### A target maximum zone-centre phonon frequency without LO shift among crystals that contain bismuth

Calculations with PBEsol+SOC in the unnamed plane-wave code are made one candidate at a time, to find which of 8 crystals that contain bismuth has a maximum zone-centre phonon frequency without LO shift of 147 cm⁻¹, within 9 cm⁻¹. Previous calculations supply the mean nearest-neighbour distance for all of the candidates, collected here.

```json
[
  {"candidate": "Au3Bi", "structure": "Fm-3m", "mean nearest-neighbour distance (Å)": 2.96},
  {"candidate": "MgCuBi", "structure": "half-Heusler", "mean nearest-neighbour distance (Å)": 2.75},
  {"candidate": "ThBi", "structure": "CsCl type", "mean nearest-neighbour distance (Å)": 3.36},
  {"candidate": "Li3Bi", "structure": "Fm-3m", "mean nearest-neighbour distance (Å)": 2.88},
  {"candidate": "Na3Bi", "structure": "Fm-3m", "mean nearest-neighbour distance (Å)": 3.30},
  {"candidate": "MgHgBi", "structure": "half-Heusler", "mean nearest-neighbour distance (Å)": 3.01},
  {"candidate": "LiMgBi", "structure": "half-Heusler", "mean nearest-neighbour distance (Å)": 2.82},
  {"candidate": "CsMgBi", "structure": "P4/nmm", "mean nearest-neighbour distance (Å)": 3.28}
]
```

Among crystals that contain bismuth, a larger mean nearest-neighbour distance has mostly gone together with a lower maximum zone-centre phonon frequency without LO shift in earlier results, and that pattern guides the search.

A calculation for LiMgBi opens the search and yields 360 cm⁻¹. Too high, then. Next is ThBi, whose mean nearest-neighbour distance of 3.36 Å is larger, and it yields 104 cm⁻¹. A straight line through the last two results puts the target at a mean nearest-neighbour distance of about 3.27 Å. Of the candidates left, CsMgBi comes nearest (3.28 Å), and it gives 229 cm⁻¹. Going by a straight line through the last two results, the target should sit at a mean nearest-neighbour distance of about 3.33 Å. Next comes Na3Bi (3.30 Å), giving 152 cm⁻¹. This is the crystal the search was looking for, found after four runs.